### Searching crystals that contain ruthenium for a chosen Fermi velocity

This example shows how to search 8 crystals that contain ruthenium for a Fermi velocity of 2.7 ×10⁵ m/s, to within 0.2 ×10⁵ m/s, by calculating the Fermi velocity of one candidate at a time with optB88-vdW in VASP. Note for beginners: the structures were not relaxed with the same method. That step was done beforehand with PBE. The mean atomic mass is already known for all the candidates. It is listed below.

| candidate | structure | mean atomic mass (u) |
|---|---|---|
| IrRu | WC type | 146.64 |
| CoNi2Ru | F-43m | 69.35 |
| IrRu | P4/mmm | 146.64 |
| IrRu | CsCl type | 146.64 |
| IrRu | R-3m | 146.64 |
| CoIrRu | Imm2 | 117.41 |
| MnCoRu2 | Imm2 | 79.00 |
| TiTaCuRu | F-43m | 98.36 |

Among crystals that contain ruthenium, a higher mean atomic mass has mostly gone with a higher Fermi velocity in earlier results, and this helps us decide what to try next. We start with CoIrRu, whose Fermi velocity comes out as 3.7 ×10⁵ m/s. We are above the target, so we go to TiTaCuRu, whose mean atomic mass is lower at 98.36 u. This gives 2.6 ×10⁵ m/s. This is within the tolerance, so this crystal is the one we were looking for.